### A crystal with a chosen density from among crystals of space group P6/mmm

This search covers 9 crystals of space group P6/mmm and targets a density of 14.30 g/cm³ within 0.30 g/cm³. The density is calculated for each candidate in turn, with PBEsol+D3 in GPAW 26.7.0. For all candidates, the mean atomic mass is known in advance:

```
candidate  mean atomic mass (u)
Ti                        47.87
NbB2                      38.18
WB2                       68.49
Fe2Ge                     61.44
HfB2                      66.70
ZrB2                      37.61
MgB2                      15.31
Hf                       178.49
TiB2                      23.16
```

For crystals of space group P6/mmm, earlier results suggest that the density is mostly higher where the mean atomic mass is higher, and the search follows this trend. Our first calculation, for NbB2, yields 7.12 g/cm³. The value is too low, and Hf, having a higher mean atomic mass of 178.49 u, is therefore examined. It gives 14.21 g/cm³. With this result the crystal meets the target of 14.30 g/cm³, and we stop after two runs.